In this protocol the thickness of a film with (110) faces is varied until the electron affinity of NaLiCl2 (P4/mmm), calculated with PBEsol in GPAW 26.7.0, matches 1.54 eV within 0.01 eV. Within the present set of calculations, the setting can take only the values 5.4, 8.1, 10.7 and 13.4 Å, and values in between are not accessible.

Starting at 10.7 Å, we obtain 1.40 eV. Since the value is too low and a single point cannot indicate which way to proceed, a second run at 13.4 Å follows. It gives 1.36 eV. Because the change took the value further from the target, the search turns to 8.1 Å, on the other side, which yields 1.41 eV. Since the previous step was in the right direction but too short, we proceed to 5.4 Å, where the result is 1.54 eV. The result therefore agrees with the target of 1.54 eV within the tolerance, and no further runs are needed.

Below, the runs are listed one by one in the order in which they were made.

```
thickness (Å)  electron affinity (eV)
10.7                             1.40
13.4                             1.36
8.1                              1.41
5.4                              1.54
```